For CuSbS2 (Pnma), the aim is a band gap of 0.87 eV, within 0.03 eV. The share of Cu replaced by Ag is varied, and each setting is calculated with PBEsol in VASP. Calculations are available only at 0, 25, 50, 75 and 100 %.

A first run at 100 % gives 1.23 eV. The first run used an extreme setting, and its value was too high. Only settings on one side therefore remain. The next run uses 75 %. It gives 0.98 eV. The direction was correct, but the step was too short. The search continues at 50 %, which yields 0.85 eV. This result is within the tolerance. No further run is needed. An interpolation between the runs places the exact value of 0.87 eV near 53.8 %.